This entry seeks a crystal with a shear modulus of 64.52 GPa, within 4.00 GPa, among 15 crystals that contain gallium. Each candidate is calculated in turn with PBEsol, using VASP.

Earlier calculations give the formation energy of every candidate, as set out in the following table.

| candidate | formation energy (eV/atom) |
|---|---|
| GaIn3SbP3 (Amm2) | −0.171 |
| AlGaIn2Sb4 (R3m) | −0.073 |
| GaIn2Sb3 (P3m1) | −0.073 |
| AlGaHgO4 (R3m) | −1.726 |
| Cr3Ga (Pm-3n) | −0.080 |
| Al2Ga2InAs5 (I-4m2) | −0.323 |
| Al3Ga2AsP4 (R3m) | −0.473 |
| Sc2Ga3InN6 (P-3m1) | −0.732 |
| Al2GaBAs4 (P-42m) | −0.176 |
| Ga4CoIr3 (Im-3m) | −0.366 |
| AlGaBiSb (P3m1) | 0.009 |
| Sc5GaN6 (C2/m) | −1.741 |
| AlGaAu (P4mm) | −0.189 |
| AlGa2InSb3P (Pm) | −0.111 |
| Ga2AsBr (Pmn2_1) | −0.247 |

The choice is guided by earlier results for crystals that contain gallium, in which a higher formation energy is mostly accompanied by a lower shear modulus. Starting with Al2Ga2InAs5, one obtains 37.38 GPa. With the result below the target, Al3Ga2AsP4 follows, having a formation energy of −0.473 eV/atom, which is lower. Its result is 46.83 GPa. The straight line through the two most recent results meets the target at a formation energy of about −0.754 eV/atom. Nearest of the rest is Sc2Ga3InN6, at −0.732 eV/atom, with a result of 105.19 GPa. The formation energy of the wanted crystal should lie between −0.732 eV/atom and −0.473 eV/atom, on the evidence of the results so far and the rule behind the search. No untried candidate is to be found there, so the search stopped after three runs. The nearest result was 46.83 GPa, for Al3Ga2AsP4.